Calculations with PBE, performed in CP2K 2026.2, are used to find the share of Ta replaced by Hf at which Ta6In5 (P6_3/mmc) has a formation energy of -0.0895 eV/atom, allowing a deviation of 0.0080 eV/atom. Calculations are available only at the settings 0, 25, 66.7, 75 and 100 %.

Starting at 25 %, the calculation produces 0.1084 eV/atom. The first result exceeds the target. To learn which way the value changes, a second run is made at 66.7 %, and it yields -0.0928 eV/atom. That result is within the tolerance, and the search is complete after two runs.